This section asks which biaxial strain in the (111) plane gives Sn (diamond) a volume per atom of 35.218 Å³, within 0.100 Å³. Each run is a PBEsol calculation in the unnamed plane-wave code. The choice is restricted to the settings -1.2, 0, +1.2 and +2.4 %, since runs are possible at these values only.

We start at 0 %, which gives 34.974 Å³.

So far the value is too low. Since stretching a crystal usually gives it more volume, the next run moves to the side that this points to, with +2.4 %, and gives 36.109 Å³.

Because the target sits between the values at 0 % and +2.4 %, we choose +1.2 % next and obtain 35.504 Å³.

Between 0 % and +1.2 %, which sit next to each other among the available settings, the result crosses the target of 35.218 Å³. Neither one falls within the tolerance, though, so the search stops without a match. 0 % comes closest with 34.974 Å³, and a straight line between the two would hit the target near +0.6 %.

Here are all of the runs from this part, in the order in which they were made.

```
strain (%)  volume per atom (Å³)
0                         34.974
2.4                       36.109
1.2                       35.504
```